### Finding the pressure that gives Co3Ru2Si10 (R-3m) a target change in volume per atom

We look for the pressure at which Co3Ru2Si10 (R-3m) has a change in volume per atom of -5.04 %, within 0.20 %, and run MACE-MPA-0 calculations in MACE 0.3.16 to find it. For this question, the data set offers runs at 2.5, 5, 7.5 and 10 GPa and nowhere else.

The first run, at 5 GPa, gives -2.66 %. The result exceeds the target. To learn which way to move, we add a run at 7.5 GPa and get -3.86 %.

A straight line through the two latest runs hits the target at roughly 10.0 GPa. At 10 GPa, the nearest available setting, the result is -4.99 %. The result is close enough to the target, and no further run is needed.